For TaW7 (C2/m), we search for the biaxial strain in the (001) plane that brings the density to 19.122 g/cm³. A result within 0.020 g/cm³ counts as a match. The method is EAM, and the program is LAMMPS. The runs are limited to -2.25, -1.5, -0.75 and 0 %.

We begin with a run at −2.25 %. It gives 19.462 g/cm³. The value so far is too high. We know that stretching a crystal usually lowers its density. So the next run used −1.5 %. It gave 19.301 g/cm³.

Fitting a straight line to the last two runs, we expect the target at about −0.67 %. We run at −0.75 %, as close as we can get. The result is 19.134 g/cm³. This is within the tolerance of the target, so the search ends.